WS3 (ReO3 type): reaching a target volume per atom by varying the biaxial strain in the (001) plane

The volume per atom of WS3 (ReO3 type) depends on the biaxial strain in the (001) plane. We look for the biaxial strain in the (001) plane that gives 26.978 Å³, within 0.080 Å³. For this we run SevenNet-0 calculations in SevenNet. Only a fixed set of settings is available. These are 0, +1.5, +3 and +4.5 %.

The first setting tried is +1.5 %. It yields 25.805 Å³.

So far the result is too low. Since stretching a crystal usually gives it more volume, we move to +4.5 %. The result is 26.935 Å³.

The result agrees with 26.978 Å³ within the tolerance. The search ends after two runs.